**Search for the number of layers that yields a specified band gap in MoTe2 (P6_3/mmc)**

The question addressed here is which number of layers yields a band gap of 0.827 eV for MoTe2 (P6_3/mmc), within 0.010 eV. It is answered by rev-vdW-DF2 calculations in Quantum ESPRESSO. Runs can be carried out at 1, 2, 3 and 4 layers and at no other settings.

The first calculation, at 1 layer, gives 1.125 eV. A value that was too high was obtained at the extreme setting used first, so that only one side of the range was left to be searched. The calculation with 2 layers gave 1.013 eV. The target has not yet been reached in the direction taken, and the search is continued at 3 layers, where 0.881 eV is obtained. The previous step went in the right direction but not far enough. The next calculation is therefore performed further on, at 4 layers, and gives 0.831 eV. This result meets the target within the tolerance. The search was accordingly concluded, four runs having been made in all.